Among 9 crystals that contain gallium, one is sought whose minimum direct gap lies within 0.070 eV of 1.424 eV. Candidates are calculated one after the other, using PBE in SIESTA.

The mean atomic mass of each candidate is already known and listed below.

\begin{tabular}{lr}
\hline
candidate & mean atomic mass (u) \\
\hline
Sc5GaN6 (P-6m2) & 32 \\
Al2GaBP4 (P3m1) & 32 \\
AlGa2As3 (P3m1) & 65 \\
Sc3GaInN5 (I4mm) & 39 \\
Al3Ga3In2N8 (Cm) & 39 \\
Sc2GaN3 (I4/mmm) & 34 \\
YAl2GaN4 (Cmmm) & 34 \\
ScAl2GaN4 (Cm) & 28 \\
Ca2Ga2O5 (Ima2) & 33 \\
\hline
\end{tabular}

Earlier data on crystals that contain gallium link the mean atomic mass to the minimum direct gap. A higher mean atomic mass there mostly means a smaller minimum direct gap. This directs the search.

The first run is for ScAl2GaN4. Its minimum direct gap is 3.160 eV. This is too high. A crystal with a higher mean atomic mass is next: Sc3GaInN5, with 39 u. It gives 0.511 eV. This is too low. A crystal with a lower mean atomic mass is next: Sc5GaN6, with 32 u. It gives 1.406 eV. This crystal is the one sought. The search ends.